This report follows a search among 16 films that contain lithium. The target is a work function of 4.43 eV within 0.09 eV, and we calculate each candidate with PBE in Quantum ESPRESSO.

Earlier calculations give the mean nearest-neighbour distance for each candidate, as the table lists.

```
candidate	crystal structure	film	mean nearest-neighbour distance (Å)
Li2La3Ga4(10-11)	–	9 Å, Li at the surface	2.7941
LiScBC2(110)	–	9 Å, Li at the surface	1.7229
LiFeAs(100)	P4/nmm	5.7 Å	2.4213
Li2NiAuO4(100)	I-4m2	6.5 Å	1.9864
Li3Al5Cd2(110)	–	11 Å, Cd at the surface	2.7498
LiMg2(0001)	P6_3/mmc	22.7 Å	3.0783
LiCoO2(11-20)	R-3m	4.3 Å	1.8857
LiNiO2(001)	I4_1/amd	4.2 Å	1.9525
LiGaAgPTe(110)	–	10 Å, Ag at the surface	2.5564
LiCd(111)	Fd-3m	11.6 Å	2.8391
LiAl(110)	–	11 Å, Li at the surface	2.7223
Li5Sn2(0001)	R-3m	13.2 Å	2.8072
LiBC5(010)	Amm2	15.3 Å	1.5425
Li3Al5Ag2(110)	–	11 Å, Ag at the surface	2.7168
LiInO(110)	P4/mmm	6.4 Å	2.1275
Li2AlPd(110)	F-43m	4.3 Å	2.5464
```

The search relies on earlier results for films that contain lithium, in which a larger mean nearest-neighbour distance mostly comes with a smaller work function.

1. The search begins with Li3Al5Cd2(110). Its work function is 3.77 eV.
2. To bring the value up, we take LiFeAs(100), a crystal with a smaller mean nearest-neighbour distance of 2.4213 Å. The result is 4.02 eV.
3. By linear estimate from the last two results, the target lies near a mean nearest-neighbour distance of 1.8826 Å. The closest remaining candidate, LiCoO2(11-20) at 1.8857 Å, gives 4.41 eV.

This crystal meets the criterion, and the search closes.